This part searches for a value of the strain along [001] under uniaxial stress that brings the density of VRh3 (Cu3Au type) to 11.43 g/cm³. Results within 0.01 g/cm³ count as a match. The method is LDA, and the program is VASP 6.6.1. Runs are possible only at the following settings: 0, +0.8, +1.6 and +2.4 %.

At 0 %, the first run gives 11.50 g/cm³. So far the result is too high. Since stretching a crystal usually lowers its density, the next setting should be +1.6 %. The run with +1.6 % gives 11.43 g/cm³. The result of 11.43 g/cm³ is within the tolerance. So the target is reached at +1.6 %. The search needed two runs.